Calculations with PBEsol in SIESTA were used to establish at which pressure the lattice parameter c of NiAs (NiAs type) comes to 4.9062 Å, with a tolerance of 0.0100 Å. Calculations are available only at 0, 5, 10 and 15 GPa.

An initial calculation at 0 GPa resulted in 4.9747 Å. It is known that pressure usually shortens the lattice parameters. Because the current value is too high, 5 GPa was chosen next, and it yielded 4.9341 Å. From a straight line through the last two points, the target is expected at approximately 8.4 GPa, so the nearest available setting, 10 GPa, was used next, giving 4.8841 Å. It was found that 4.9062 Å falls between the results for 5 GPa and 10 GPa, which are neighbouring settings, while neither result is within the tolerance. The search was therefore ended without a match. 10 GPa is the closest, at 4.8841 Å. A linear estimate places the target at about 7.8 GPa.